The biaxial strain in the (001) plane at which W2MoO9 (Cmmm) reaches a target volume per atom

Using PBEsol in VASP, we determine the biaxial strain in the (001) plane at which W2MoO9 (Cmmm) attains a volume per atom of 14.73 Å³, to within 0.06 Å³. We compute this quantity only at -2, -1, 0, +1 and +2 %.

We start at 0 % and obtain 15.02 Å³. So far the value is too high. The known trend that stretching a crystal usually gives it more volume points toward -2 %, and the run there produces 14.46 Å³. A straight line through the last two runs reaches the target at about -1.0 %. The nearest available setting, -1 %, gives 14.74 Å³. This result lies within the tolerance, and the search ends.